The target is a net spin moment per atom of 0.44 μB, within 0.02 μB, among 8 crystals that contain ruthenium. Each candidate is calculated in turn with MS2, using VASP. Each candidate's density of states near the Fermi level, taken from earlier calculations, is shown in the following table.

| candidate | structure | DOS within 0.2 eV of the Fermi level (states/eV per atom) |
|---|---|---|
| TaRuPb2O6 | P4/mmm | 0.22 |
| SrRuS3 | cubic perovskite | 0.58 |
| CdNi2Ru | Heusler | 0.86 |
| SrRuO3 | cubic perovskite | 0.22 |
| CoRuSiGe | P4mm | 0.24 |
| AgRu | P4/mmm | 0.98 |
| Ba2NbRuO6 | P4/mmm | 0.20 |
| BaRuO3 | cubic perovskite | 0.26 |

Among crystals that contain ruthenium, a higher density of states near the Fermi level has mostly gone with a larger net spin moment per atom in earlier results, and the search uses this to choose. The first candidate is TaRuPb2O6, with a net spin moment per atom of 0.10 μB. Since the result falls short of the target, CdNi2Ru follows, its density of states near the Fermi level being higher at 0.86 states/eV per atom. The result is 0.59 μB. From a linear estimate the target lies near a density of states near the Fermi level of 0.66 states/eV per atom. Among the candidates left, SrRuS3 at 0.58 states/eV per atom is closest. It returns 0.49 μB. With the result too high, BaRuO3 is chosen for its lower density of states near the Fermi level of 0.26 states/eV per atom. It returns 0.40 μB. Results so far, together with the search rule, put the density of states near the Fermi level of the sought crystal between 0.26 states/eV per atom and 0.58 states/eV per atom. Among the untried candidates, none lies in this range, so the search stops here after four runs. The closest value, 0.40 μB, was that of BaRuO3.